Among 12 crystals that contain oxygen, we seek one with a Young's modulus of 195.0 GPa to within 7.0 GPa, calculating the Young's modulus with PBEsol in VASP 6.6.1 for one candidate at a time.

Earlier calculations provide the formation energy for every candidate, as summarised in the following table.

| candidate | structure | formation energy (eV/atom) |
|---|---|---|
| RbScHf2O6 | P4/mmm | -3.1039 |
| AlInO3 | R32 | -2.3202 |
| AlAgO2 | I-42d | -1.9208 |
| MgTeO4 | Cmcm | -1.5346 |
| ScAlBi2O6 | R-3 | -2.3169 |
| NaSbO2 | R-3m | -1.2893 |
| CuBiO2 | R-3m | -0.8754 |
| SrTeO3 | P2_1/m | -2.0176 |
| Mg3ZnSi2O8 | P-3m1 | -2.6377 |
| HfTiSn2O8 | C2/m | -2.5695 |
| LiGaPb2O6 | P-31m | -1.1962 |
| ZrGeO4 | Pc | -2.6397 |

In the case of crystals that contain oxygen, earlier work shows that a higher formation energy is largely associated with a lower Young's modulus, and the search is steered accordingly.

The search starts with LiGaPb2O6, yielding 161.4 GPa. Since the result lies below the target, the next candidate should have a lower formation energy. The choice is MgTeO4 (-1.5346 eV/atom), giving 81.9 GPa. The result for MgTeO4 moved away from the target, contrary to the rule of thumb, indicating that the formation energy alone does not determine the outcome. The search therefore continues. Since the result lies below the target, the next candidate should have a lower formation energy. The choice is HfTiSn2O8 (-2.5695 eV/atom), giving 253.2 GPa. A linear estimate based on the two latest results gives a formation energy of about -2.2179 eV/atom. The closest remaining crystal, ScAlBi2O6 (-2.3169 eV/atom), yields 194.2 GPa. This crystal thus satisfies the target, and the search ends after four runs in total.